The question is at which strain along [010] under uniaxial stress the uniaxial stress of TiCoPt2Si4 (Pm) reaches -0.6 GPa, within 0.1 GPa. I approached it with MACE-MPA-0 calculations in MACE. It should be said that the calculations are restricted to -1.5, -0.75, +0.75 and +1.5 %.

At -1.5 %, the calculation gives -1.2 GPa.
At this point the result is too low. It is known that more stretching needs more tensile stress, so the search moves to -0.75 %. This gives -0.6 GPa.
This lies within the tolerance, so the search ends here.